Tuning the band gap of ScAlGaN3 (P3m1) by thickness of a film with (11-20) faces

For ScAlGaN3 (P3m1), the question was at which thickness of a film with (11-20) faces its band gap would equal 1.094 eV, to within 0.030 eV. Runs with PBE in VASP were made to answer it. Only the settings 4.6, 6.1, 7.6 and 9.2 Å were available for the runs.

A first run was made at 6.1 Å and gave 0.821 eV. Too low a value had been obtained, and with only one run the direction was unclear. At 7.6 Å, the second run gave 0.857 eV.

The last step had gone the right way but not far enough, so the next run was made further on, at 9.2 Å. It gave 1.111 eV. The search was therefore finished, having reached 1.094 eV within the tolerance.